A screen of crystals that contain niobium for a chosen density of states near the Fermi level

The search covers 11 crystals that contain niobium. Target: a density of states near the Fermi level of 0.35 states/eV per atom, within 0.03 states/eV per atom. Each run is one LDA calculation in PySCF 2.15.1 for one candidate. Geometry: relaxed with r2SCAN before the calculations shown here.

The mean atomic mass is already known for each candidate. The table lists it.

```
candidate	structure	mean atomic mass (u)
NbAl3Mo4	P4/mmm	70
Nb3AlAgMo3	Pmm2	88
TaNb4Ru5	P2/m	106
NbGeSnC	P3m1	74
Nb3Si	Pm-3n	77
NbB2	P6/mmm	38
NbN	WC type	53
Li2NbSe2	P-4m2	53
Ta2NbSi6	C222	69
NbN	NiAs type	53
NbW	Cmme	138
```

For crystals that contain niobium, a higher mean atomic mass mostly means a higher density of states near the Fermi level. We use this to choose the next candidate.

1. We start with Nb3Si. The result is 1.37 states/eV per atom.
2. This is too high. So the next crystal should have a lower mean atomic mass. We take NbB2, with mean atomic mass 38 u. It gives 0.34 states/eV per atom.

This crystal meets the target of 0.35 states/eV per atom. The search ends after two runs.